Using PBEsol in VASP, we will calculate the Debye temperature of 8 crystals of space group I-4m2 one by one until we find one at 219 K, allowing a deviation of 10 K.

Earlier calculations give the volume per atom of each candidate, listed in the table below.

```
candidate	volume per atom (Å³)
Zn2CdS3	21.0
Zn3Te2S	24.8
Ga3In2Sb5	30.9
Mg2HgTe2Se	31.2
Si4GeSn	22.6
Ga3P2N	16.8
B3SbAs2	15.0
In5As2P3	26.5
```

Earlier results for crystals of space group I-4m2 show that those with a larger volume per atom mostly have a lower Debye temperature. We can use this to guide the choice.

First on the list is Zn3Te2S, which gives a Debye temperature of 252 K. The value lies above the target. A crystal with a larger volume per atom is therefore next: In5As2P3, whose volume per atom is 26.5 Å³. It gives 269 K. This time the rule of thumb did not hold: In5As2P3 took us further from the target. Clearly the volume per atom is not the only factor, so we go on. Because the result is too high, we choose Ga3In2Sb5, whose volume per atom of 30.9 Å³ is larger. Its result is 224 K. At 224 K, Ga3In2Sb5 meets the target, and the search is complete after three runs.